The goal is to find, among 9 films that contain lithium, one with an electron affinity of 2.782 eV ± 0.100 eV. Each candidate is calculated with PBE in VASP.

The table lists the band gap of each candidate, taken from earlier calculations.

```
candidate        crystal structure                    film  band gap (eV)
Li4ICl3(10-10)                   –  14 Å, I at the surface           3.49
LiBiO3(11-20)                 R-3c                   8.2 Å           0.17
LiF(110)                 rock salt                   4.3 Å           5.64
Li4BrCl3(11-20)               R-3m                   5.6 Å           4.24
Na2LiGaAs2(110)               Cmce                   4.6 Å           0.80
LiBeAs(100)                 P4/nmm                   5.6 Å           0.48
LiInSe2(010)                Pna2_1                  12.8 Å           1.79
Li2S(111)             antifluorite                  16.5 Å           3.58
LiCdAs(110)           half-Heusler                   6.7 Å           0.54
```

The choice of candidate follows a trend seen in earlier results for films that contain lithium: a larger band gap mostly comes with a smaller electron affinity.

1. Starting with Li2S(111), we obtain an electron affinity of 1.064 eV.
2. Below the target, so the search turns to a smaller band gap. LiInSe2(010), at 1.79 eV, yields 4.238 eV.
3. Since the value is too high, we choose Li4ICl3(10-10), whose band gap is larger at 3.49 eV. The result is 2.196 eV.

Status: no hit. The results collected so far and the search rule narrow the band gap of the wanted crystal to between 1.79 eV and 3.49 eV. None of the candidates not yet run lies inside this window. The closest value was 2.196 eV, for Li4ICl3(10-10).